Finding the biaxial strain in the (001) plane for a target density in TaNb3C2N2 (Pmm2)

We look for the biaxial strain in the (001) plane at which TaNb3C2N2 (Pmm2) has a density of 9.63 g/cm³. A deviation of up to 0.01 g/cm³ is accepted. The calculations use PBEsol in VASP 6.6.1. Runs can be carried out at 0, +0.5, +1 and +1.5 % and at no other settings.

We begin with a run at +1.5 %. This gives 9.50 g/cm³.

The last value was too low. It is known that stretching a crystal usually lowers its density. We therefore try +1 %. With this setting the result is 9.56 g/cm³.

A linear estimate from the last two runs puts the target near +0.42 %. The closest setting that can be used is +0.5 %. The run there gives 9.63 g/cm³.

This meets the target. At +0.5 %, the value is 9.63 g/cm³.